At which thickness of a hydrogen-capped film with (11-20) faces does the band gap of Si (P6_3/mmc) reach 3.6 eV, within 0.1 eV? We answer this with GLLB-SC calculations in GPAW. The crystal structures were relaxed beforehand with another method, PBEsol. Keep in mind that runs can be done at 3.8, 5.7, 7.7 and 9.6 Å and nowhere in between.

The first run, at 9.6 Å, gives 2.2 eV.

The first result, taken at an end of the range, was too low. That leaves settings on one side only, so we go on with 5.7 Å, which yields 3.6 eV.

This is within the tolerance, so the search stops here.